Our goal is a lattice parameter a of 6.2325 Å, within 0.0700 Å, among 12 crystals of space group R-3. We run r2SCAN+D3(BJ) in the unnamed code on one candidate at a time. Each candidate comes with a known mean atomic mass, listed below.

```
candidate  mean atomic mass (u)
InGeTe3                   114.0
CaSnO3                     41.4
NaNbO3                     32.8
Ni2PtSe6                   87.4
ScSiSe3                    62.0
Al2O3                      20.4
GeSbTe3                   115.4
ZnGeSe3                    75.0
Lu4Ti3O12                  54.5
AgBiP2Se6                  85.3
ZnSiSe3                    66.1
HfCdO3                     67.8
```

Among crystals of space group R-3, a higher mean atomic mass mostly goes with a larger lattice parameter a, according to earlier results. That helps us decide which candidate to try.

For CaSnO3, the first crystal we try, the result is 5.4892 Å. We are below the target. The next crystal, ZnSiSe3, has a higher mean atomic mass (66.1 u) and gives 6.2965 Å. This is the crystal we were looking for, so the search stops here.